This section records a search among 10 crystals that contain platinum for one with a Debye temperature of 308.0 K, within 2.0 K. Each candidate was calculated in turn with EAM in LAMMPS. The following table shows, for every candidate, the mean nearest-neighbour distance known from earlier calculations.

```
candidate	structure	mean nearest-neighbour distance (Å)
FeNi2Pt	Pm	2.52
Fe2Ni2PdPt3	Cmmm	2.60
Co5NiPt2	Immm	2.55
FeCoNi4Pt6	I4/mmm	2.59
Co2NiCu4Pt	P4mm	2.52
Fe2Ni4PdPt	Pmm2	2.51
NiPt	P4/mmm	2.59
Co2Ni4PdPt	Pmmm	2.54
FeNiPdPt	Pmmm	2.60
AgAuPt2	C2/m	2.77
```

I relied on a trend seen in earlier results for crystals that contain platinum: where the mean nearest-neighbour distance is larger, the Debye temperature mostly falls. My first calculation was for Co2NiCu4Pt. The result is 327.0 K. The result lies above the target, so the next candidate was Co5NiPt2, with a larger mean nearest-neighbour distance of 2.55 Å. Its result is 309.0 K. This meets the target: Co5NiPt2 gives 309.0 K, after two runs in all.